## A search among films that contain sulfur for a specified surface energy

Which of 10 films that contain sulfur has a surface energy of 0.6 J/m², within 0.1 J/m²? The surface energy is calculated for one candidate at a time with PET-MAD-S 1.6 in UPET. Values of the mean nearest-neighbour distance, known from earlier calculations, are listed for all candidates below.

| candidate | crystal structure | film | mean nearest-neighbour distance (Å) |
|---|---|---|---|
| Zn2Cd2HgS5(11-20) | R3m | 4.0 Å | 2.348 |
| Zn3CdS4(010) | Amm2 | 4.7 Å | 2.290 |
| Ag2SnSeS2(100) | Cmc2_1 | 6.1 Å | 2.428 |
| MgZn4SeS4(11-20) | R3m | 7.7 Å | 2.301 |
| Ge2SnTe2S(010) | Cm | 8.4 Å | 2.605 |
| Pb5Se2S3(100) | Imm2 | 4.3 Å | 2.732 |
| Pb3SeS2(11-20) | P-3m1 | 4.2 Å | 2.726 |
| V5S4(101) | I4/m | 5.9 Å | 2.299 |
| TiSnS4(110) | Imma | 10.0 Å | 2.387 |
| Sn2PbS3(11-20) | P-3m1 | 4.1 Å | 2.631 |

Previous calculations on films that contain sulfur show that a lower surface energy is mostly found together with a larger mean nearest-neighbour distance. The next candidate is chosen with this in mind.

The search starts with Zn2Cd2HgS5(11-20), and the result is 0.3 J/m². The value lies below the target. Moving to a smaller mean nearest-neighbour distance, the next choice is Zn3CdS4(010) (mean nearest-neighbour distance: 2.290 Å), with the result 1.6 J/m². From the last two results, a straight line indicates a mean nearest-neighbour distance of roughly 2.335 Å. MgZn4SeS4(11-20), whose mean nearest-neighbour distance of 2.301 Å is nearest among those left, gives 0.5 J/m². With this result inside the tolerance, the crystal is identified and the search stops.